## Pressure that gives CdSiSbN (P3m1) the wanted mean nearest-neighbour distance

At which pressure does the mean nearest-neighbour distance of CdSiSbN (P3m1) come to 2.046 Å? The answer is found by calculations with LDA in CP2K. A deviation of up to 0.001 Å is accepted. Calculations are restricted to the settings 0, 0.5, 1 and 1.5 GPa.

A first calculation is made at 0 GPa. It returns 2.054 Å. The current value is too high. It is known that pressure usually brings the atoms closer together. The search therefore moves to 1 GPa, which gives 2.049 Å. The linear estimate through the two latest points is 1.60 GPa. Rounded to an available setting, this is 1.5 GPa. The calculation there gives 2.046 Å. The result matches the target of 2.046 Å within the tolerance. No further runs are needed.